Setting the band gap of CsBr (CsCl type) through the pressure

The task was to find, by calculation with r2SCAN+D3(BJ) in VASP 6.6.1, the pressure at which CsBr (CsCl type) has a band gap of 4.866 eV within 0.020 eV. Keep in mind that we can run it at 0, 2, 4 and 8 GPa, and at no other setting.

The first run was at 0 GPa, with a result of 5.284 eV.
Next comes 4 GPa, with a result of 5.120 eV. The reason for this choice is that the first run, at an end of the available settings, gave a value that was too high, which leaves only one side open.
Going by a straight line through the last two points, the target should be reached near 10.2 GPa. The nearest available setting, 8 GPa, gave 4.870 eV.
This result is close enough to 4.866 eV, so no further runs are needed. The search took three runs in total.